For 14 crystals of space group R3m, the density is calculated successively with SevenNet-l3i5 in SevenNet 0.13.0 until one is found with a value of 9.3 g/cm³, within 0.2 g/cm³. The mean atomic mass of each candidate is already known and is listed in the following table.

\begin{tabular}{lr}
\hline
candidate & mean atomic mass (u) \\
\hline
Al3Ga2Sb2P3 & 55.68 \\
Ga2AsP & 61.34 \\
HfSi2N4 & 41.53 \\
Y2Sc2InN5 & 45.26 \\
SiC3 & 16.03 \\
SnPbTeSe & 133.12 \\
TiWC & 81.24 \\
ZrSnSe3 & 89.37 \\
Si11Ge3 & 37.63 \\
NiPtRu2Si8 & 56.72 \\
GaIn3As2N2 & 74.01 \\
NiCu2Ag3Sn2 & 93.35 \\
Zn2AlInP2S2 & 49.83 \\
Ga7As5N2 & 63.62 \\
\hline
\end{tabular}

Prior results for crystals of space group R3m suggest that the density is mostly higher where the mean atomic mass is higher, and the search makes use of this relation.

1. For Y2Sc2InN5, the first candidate, the density is found to be 5.7 g/cm³.
2. This result is too low, so a crystal with a higher mean atomic mass is taken next: NiCu2Ag3Sn2, whose mean atomic mass is 93.35 u. It gives 9.2 g/cm³.

This crystal thus satisfies the condition of the search, which ends here.